Which of 11 crystals that contain selenium has a minimum direct gap of 0.782 eV, within 0.060 eV? I calculated the minimum direct gap with PBEsol in FLEUR, one candidate at a time. I used crystal structures that had already been relaxed with PBE.

For every candidate, the mean atomic mass is already known:

```
candidate	mean atomic mass (u)
Na3BiSe3 (P2_13)	73.6
Pb3SeS2 (I4/mmm)	127.4
MgPb2SeS2 (Imm2)	97.0
PbSe (P6_3/mmc)	143.1
Pb4SeS3 (Pm-3m)	125.5
ZnCdSe2 (P-4m2)	83.9
MgZrSeC (P3m1)	51.6
Zn3SeS2 (P3m1)	56.5
Pb2SeS (R-3m)	131.4
BeSe (wurtzite)	44.0
Sc2GeSe4 (I-4m2)	68.3
```

For crystals that contain selenium, earlier results show a clear tendency: a higher mean atomic mass mostly comes with a smaller minimum direct gap. I let this guide the choice.

1. I began with Na3BiSe3 and got 1.877 eV.
2. The value is too high, so the next candidate has a higher mean atomic mass: Pb4SeS3, at 125.5 u, giving 0.317 eV.
3. Since the value is too low, I chose MgPb2SeS2, with a mean atomic mass of 97.0 u, which is lower. The result is 1.049 eV.

The window I ended up with runs from 97.0 u to 125.5 u. That is where the mean atomic mass of the crystal I wanted ought to fall, given the rule I followed and the numbers from three runs. But none of the candidates I had yet to try has a mean atomic mass inside it. The closest was MgPb2SeS2, at 1.049 eV.